At which pressure does the lattice parameter c of MgZnSe2 (R-3m) reach 18.58 Å, within 0.01 Å? Calculations with SCAN in GPAW are used to find out. For this, the options are 0, 0.5, 1 and 1.5 GPa, with nothing outside that list.

The search opens with a run at 0 GPa. The result is 18.67 Å.

The value so far is too high. Since pressure usually shortens the lattice parameters, the next run uses 1 GPa, which gives 18.58 Å.

That falls within tolerance, which finishes the search in two runs.